The target is an elastic constant C12 of 63 GPa, with a tolerance of 1 GPa. There are 12 crystals that contain thallium to choose from. We calculate them one at a time, with PET-MAD-S 1.6 in UPET 0.3.1.

Before we start, let us look at what is known. Earlier calculations provide the formation energy of each candidate. The table lists them.

| candidate | formation energy (eV/atom) |
|---|---|
| TlAgGeF6 (F-43m) | −2.25 |
| AlGaTlSb3 (P3m1) | −0.12 |
| InTlPN (R3m) | 0.28 |
| Tl5CuSe8 (P-42m) | −0.28 |
| Tl2SnAs2S6 (P-3) | −0.42 |
| TlAuTe2 (I-4m2) | −0.03 |
| Tl4C3 (R-3m) | 1.49 |
| NaTlGeF6 (F-43m) | −2.70 |
| AlTlAs2 (P4/mmm) | 0.06 |
| Tl3Br2Cl (P-6m2) | −1.11 |
| Tl2CuAgTe4 (I-4) | −0.19 |
| AlTlBi2 (P4/mmm) | 0.17 |

We can use earlier results for crystals that contain thallium. In these, a higher formation energy usually comes with a higher elastic constant C12. So the formation energy helps us choose.

Our first choice is AlGaTlSb3. For it we obtain 30 GPa.

The result is below what we want. We turn to Tl4C3, which has a higher formation energy of 1.49 eV/atom. Its calculation gives 63 GPa.

Here we have found the crystal we were looking for. No more candidates need checking.